Question: which pressure brings the volume per atom of BaNa4N2 (I4_1/amd) to 21.4 Å³, within 0.1 Å³? We use PET-OMat-S+D3(BJ) calculations in UPET to find out. The available settings are 0, 2, 4 and 6 GPa. No other values can be used.

At 6 GPa, the first run gives 18.8 Å³. So far the result is too low. We use a known fact here: pressure lowers the volume per atom. This points to 4 GPa, which gives 19.5 Å³. A straight line through the last two runs reaches the target at about -1.4 GPa. The nearest available setting is 0 GPa. It gives 21.4 Å³. This is close enough to 21.4 Å³. We stop after three runs.